### Finding the strain along [0001] under uniaxial stress that gives Pt2Si (P-62m) the wanted mean nearest-neighbour distance

At what strain along [0001] under uniaxial stress does the mean nearest-neighbour distance of Pt2Si (P-62m) come to 2.401 Å, within 0.001 Å? This is settled by calculations with VASP using r2SCAN+rVV10. It should be kept in mind that the available settings are limited to 0, +1.2, +2.4 and +3.6 %.

At 0 %, the initial calculation yields 2.414 Å.

A value that is too high at the very end of the range leaves only the settings on one side to be tried, and the search accordingly moved to +1.2 %, where the result was 2.408 Å.

A linear estimate based on the two latest runs gives roughly +2.6 %, and the calculation at the closest available setting, +2.4 %, returns 2.402 Å.

Since this meets the target of 2.401 Å within the tolerance, the search ended here, having required three runs in all.